The task here is to find the share of Zr replaced by Hf that brings the volume per atom of Zr3O (R-3c) to 17.30 Å³, with a tolerance of 0.07 Å³. The answer comes from calculations with r2SCAN using VASP. Calculations are available only at the following settings: 0, 33.3, 50, 83.3 and 100 %.

The first run, at 33.3 %, gives 17.65 Å³. The result is too high, but one run says nothing about the direction. A second run at 83.3 % gives 17.16 Å³.

Since the target falls between the values at 33.3 % and 83.3 %, we try 50 %, which lies between them, and obtain 17.49 Å³. Neither 50 % nor 83.3 % reaches 17.30 Å³ within the tolerance, although the target lies between their results and no setting lies between them. We therefore report 83.3 %, with 17.16 Å³, as the closest. Linear interpolation suggests the target would be met at about 69 %.

The following table gathers every run from this section, in the order in which it was performed.

```
share replaced (%)  volume per atom (Å³)
33.3                               17.65
83.3                               17.16
50                                 17.49
```